The aim is the pressure at which the volume per atom of GaAuTe2 (R-3m) comes to 23.724 Å³, within 0.060 Å³. The runs use PBE+D3 in CP2K. Only the settings 0, 1, 2 and 4 GPa can be computed.

The first run, at 0 GPa, gives 24.353 Å³. The current value is too high, and pressure lowers the volume per atom. This points to 2 GPa as the next setting. It gives 23.691 Å³. The value falls within the tolerance, and no further runs are needed. Between the runs, interpolation gives about 1.90 GPa for a value of exactly 23.724 Å³.